Biaxial strain in the (001) plane required for a target maximum zone-centre phonon frequency without LO shift in SrF2 (fluorite)

Target: a maximum zone-centre phonon frequency without LO shift of 286 cm⁻¹ for SrF2 (fluorite), within 2 cm⁻¹. Parameter: biaxial strain in the (001) plane. Method: PBEsol in Quantum ESPRESSO 7.5. Calculations are available only at the following settings: -2.4, -1.6, -0.8 and 0 %.

Run 1 at -0.8 % gives 291 cm⁻¹.

The value is too high, and the direction of change is not yet known, so a second run is made at -2.4 %, giving 306 cm⁻¹.

A straight line through the last two points meets the target at about -0.27 %, so the next run is at 0 %, the nearest available setting. It gives 283 cm⁻¹.

No setting satisfies the tolerance. The neighbouring settings -0.8 % and 0 % bracket the target of 286 cm⁻¹, and of these 0 % comes closest, with 283 cm⁻¹. Interpolating linearly between them places 286 cm⁻¹ at about -0.30 %.

For reference, the runs are tabulated below in the order in which they were carried out.

| strain (%) | max. phonon at Γ, no LO shift (cm⁻¹) |
|---|---|
| -0.8 | 291 |
| -2.4 | 306 |
| 0 | 283 |